At what pressure does H4CN2O (P2_12_12) arrive at a density of 1.651 g/cm³, give or take 0.010 g/cm³? The search below answers this with PET-MAD-S 1.6+D3(BJ) calculations in UPET. Because runs can only be performed at 0, 0.5, 1 and 2 GPa, the question comes down to choosing among these settings.

To begin with, a run at 0.5 GPa gives 1.601 g/cm³.
It is known that pressure raises the density. Since the value found so far is too low, the search shifts accordingly to 1 GPa, where the result is 1.648 g/cm³.
That is within the tolerance, so the search ends there, after two runs.